The shear strain between [110] and [001] is sought at which MgO (rock salt) has a minimum direct gap of 4.525 eV, within 0.009 eV, using calculations with PBEsol in ABINIT. Calculations are available only at 0, +1.5, +3 and +4.5 %.

The first run, at 0 %, gives 4.651 eV. The first run, at the extreme end of the available settings, gives a value above the target, so only the settings on one side remain. The next is +1.5 %, which gives 4.592 eV. A linear estimate from the last two runs puts the target near +3.2 %. The closest setting available is +3 %, which gives 4.529 eV. With this value inside the tolerance, no further runs are needed.